This report covers a search for the share of Si replaced by Ge that gives SiO2 (Fd-3m) a band gap of 2.817 eV within 0.100 eV, based on PBEsol calculations in GPAW 26.7.0. Only 0, 25, 50, 75 and 100 % are available as settings for the runs.

At 0 %, the first calculation yields 5.497 eV. Setting 25 % was chosen next. The first run, at the end of the available range, had given a value above the target, which leaves only settings on one side. The run with 25 % gives 4.811 eV.

A straight line through the two latest points meets the target near 98 %, so 100 % is chosen. Result: 2.829 eV. This agrees with the target within tolerance, which ends the search.